Which of 8 crystals of space group P4/mmm that contain oxygen has an elastic constant C12 of 84.5 GPa, within 2.0 GPa? The elastic constant C12 is calculated for one candidate at a time, with PBE in Quantum ESPRESSO 7.5. Earlier calculations give the formation energy of each candidate. The table below lists them.

```
candidate  formation energy (eV/atom)
Ba2AlSbO6                     −2.3324
BaPbO2                        −1.7420
BaSrTeO                       −1.7078
LiHgO                         −0.8579
Ba2ZrPbO6                     −2.4479
BaSrSO                        −2.1790
NbAlPb2O6                     −2.1202
BaSrSeO                       −2.0498
```

The search was guided by earlier results for crystals of space group P4/mmm that contain oxygen. In these, the elastic constant C12 is mostly lower where the formation energy is higher.

The first calculation, for BaPbO2, gives 57.2 GPa. The result is too low. The next crystal, BaSrSO, has a lower formation energy of −2.1790 eV/atom. It yields 41.3 GPa. BaSrSO does not follow the rule of thumb. Its result lies further from the target. Other factors besides the formation energy play a part. The search continues. Since the value is too low, the search moves to a lower formation energy and takes Ba2ZrPbO6 (−2.4479 eV/atom), which yields 85.7 GPa. This crystal is the one sought. The search needed three runs in total.